Finding the shear strain between [001] and [110] for a set minimum direct gap in InP (zinc blende)

Here, r2SCAN+D3(BJ) calculations in GPAW 26.7.0 locate the shear strain between [001] and [110] that gives InP (zinc blende) a minimum direct gap of 0.95 eV to within 0.01 eV. Runs are possible at 0, +1.8, +3.6 and +5.4 % only.

The search begins at 0 %, which yields 1.10 eV. The first result, from a setting at the end of the range, lies above the target. The remaining settings all lie on one side, and the search picks +3.6 % from them. This run returns 0.95 eV. The value falls within the tolerance of the target, which ends the search.